### A search of crystals that contain strontium for a given elastic constant C12

Which of the 9 crystals that contain strontium has an elastic constant C12 of 92 GPa? A result within 3 GPa is accepted, and the elastic constant C12 is obtained for each candidate separately from SevenNet-l3i5 calculations in SevenNet.

The following values of the volume per atom are available from earlier calculations.

```
candidate          structure  volume per atom (Å³)
Sr3HfSnO7               I4mm                  14.9
SrSbP                 P4/nmm                  29.2
SrTiAl2O6             P4/mmm                  10.0
Sr2Cd5Ag5              P-6m2                  24.3
Ba2SrNb3O9             P-3m1                  14.1
Sr3FeWO7                I4mm                  14.3
SrMnWO6                 P312                  13.9
SrTiO3      cubic perovskite                  12.3
Sr2MnSnO6              P-3m1                  14.7
```

The selection is guided by earlier results for crystals that contain strontium, in which a larger volume per atom mostly accompanies a lower elastic constant C12.

For Sr3FeWO7, taken first, the elastic constant C12 comes out as 71 GPa. This is too low, so a crystal with a smaller volume per atom is taken next: SrTiO3, whose volume per atom is 12.3 Å³. It gives 98 GPa. A straight line through the last two results puts the target at a volume per atom of about 12.7 Å³. Of the remaining candidates, SrMnWO6 comes nearest (13.9 Å³), and it gives 93 GPa. Since the target of 92 GPa is met within the tolerance, this crystal is taken as the answer.